For YTiO3 (Pnma), the task is to locate the share of Ti replaced by Ni that gives a formation energy of -3.3060 eV/atom, with a tolerance of 0.0500 eV/atom. The runs are done with PBE in SIESTA 5.4.2. Runs exist for 0, 25, 50, 75 and 100 % and for no other settings, so the question has to be answered on this grid.

The first run, at 50 %, gives -2.9629 eV/atom. Too high, then. To learn which way to go, a second run is made at 75 %, and it gives -2.6201 eV/atom. Drawing a straight line through the last two results, we expect the target near 25 %. We run the closest available setting, 25 %, and obtain -3.1534 eV/atom. A straight line through the last two runs reaches the target at about 11 %. The nearest setting available is 0 %, which gives -3.3126 eV/atom. This result is close enough to the target of -3.3060 eV/atom, and the search stops after four runs.